A search of crystals of space group P6_3mc that contain oxygen for a specified density

The task was to identify which of 16 crystals of space group P6_3mc that contain oxygen has a density of 4.301 g/cm³ within 0.100 g/cm³. The density was computed successively for individual candidates with PBE in VASP 6.6.1.

Below, each candidate is listed together with its known mean atomic mass.

| candidate | mean atomic mass (u) |
|---|---|
| Li6MgO4 | 11.8 |
| AlNO4 | 17.5 |
| Sr3GaPO7 | 39.6 |
| Li2V3MnO8 | 25.0 |
| Zn2CdO3 | 48.5 |
| CdHClO | 41.2 |
| Zn2SnO3 | 49.6 |
| MgO | 20.2 |
| Li2Fe3TeO8 | 31.2 |
| AlSbO4 | 35.5 |
| ZnCdO2 | 52.4 |
| HfGeO4 | 52.5 |
| Li2MnCr3O8 | 25.2 |
| Mg2Zr3O8 | 34.6 |
| LiFeO2 | 23.7 |
| Li2NbCo3O8 | 29.4 |

The choice of candidates was guided by earlier results for crystals of space group P6_3mc that contain oxygen, in which a higher mean atomic mass mostly goes with a higher density. For Mg2Zr3O8, the first candidate, the calculation yields 4.470 g/cm³. The value lies above the target. The next candidate, Li2Fe3TeO8, has a lower mean atomic mass of 31.2 u and gives 4.780 g/cm³. The value for Li2Fe3TeO8 departs further from the target, against the expected trend, so the mean atomic mass evidently does not determine the outcome alone. Since the result is too high, Li2MnCr3O8, whose mean atomic mass is lower at 25.2 u, was calculated next, giving 4.319 g/cm³. With the tolerance met, this crystal is identified as the one sought.